The question is which biaxial strain in the (010) plane brings the volume per atom of Sr2ZrO4 (Pbam) to 14.999 Å³, with a tolerance of 0.010 Å³. It is answered with MACE-MPA-0+D3(BJ) calculations in MACE 0.3.16. Only the following settings can be computed: -1, -0.5, 0, +0.5 and +1 %.

A first run at +1 % yields 15.201 Å³. The last result is too high. Given that stretching a crystal usually gives it more volume, the search moves to 0 %. This setting yields 15.062 Å³. From a straight line through the two latest points, the target lies at about -0.45 %. At -0.5 %, the nearest setting, the result is 14.994 Å³. This is within the tolerance, and the search ends here.